Pressure as a control parameter for the lattice parameter c of TaVO5 (Pm)

This protocol describes a search for the pressure at which the lattice parameter c of TaVO5 (Pm) equals 6.291 Å within 0.010 Å. All runs use r2SCAN in the unnamed code. Keep in mind that calculations are possible at 0, 1.5, 3 and 4.5 GPa and at no other settings.

We start at 0 GPa and obtain 6.449 Å. Known from physics: pressure usually shortens the lattice parameters. With the current value too high, the search moves to 1.5 GPa and obtains 6.379 Å. The last two runs, joined by a straight line, point to roughly 3.4 GPa. At 3 GPa, the nearest setting available, the result is 6.320 Å. The direction was right, but the step was too short. The next run is at 4.5 GPa, further on. It gives 6.270 Å. Since 3 GPa and 4.5 GPa are adjacent settings and their results lie on opposite sides of the target of 6.291 Å, the search cannot go further. Neither is close enough. Of the two, 4.5 GPa comes nearer, giving 6.270 Å. Drawing a straight line between the two results, the target would lie at about 3.9 GPa.